## A crystal with a chosen effective hole mass among crystals that contain aluminium

This entry follows a search among 11 crystals that contain aluminium for an effective hole mass of 1.1 mₑ, to within 0.1 mₑ. Each candidate was calculated in turn with r2SCAN+D4 in the unnamed code. The table lists the band gap of the candidates, as obtained in earlier calculations.

| candidate | band gap (eV) |
|---|---|
| Al2AsP (R3m) | 1.7 |
| AlGa4InAs6 (R3) | 0.9 |
| Al4GaAsP4 (R3m) | 1.7 |
| Na2Al3AgO6 (C2/m) | 2.9 |
| Al2SeS (P-6m2) | 1.6 |
| AlAgSiS4 (I-4) | 3.4 |
| Al3In2As3P2 (R3m) | 1.2 |
| Sr3Al2O6 (I4/mmm) | 2.7 |
| AlGa2InO6 (Cm) | 3.0 |
| Al5Ga3As4P4 (Cm) | 0.7 |
| MgZnAlCuTe4 (I-4) | 1.9 |

Among crystals that contain aluminium, a larger band gap has mostly gone with a larger effective hole mass in earlier results, and the search uses this. A first calculation for MgZnAlCuTe4 yields an effective hole mass of 0.4 mₑ. The value falls short, which points to a crystal with a larger band gap. Next is Na2Al3AgO6 (2.9 eV), giving 1.1 mₑ. That matches the target of 1.1 mₑ, and the search ends with this crystal.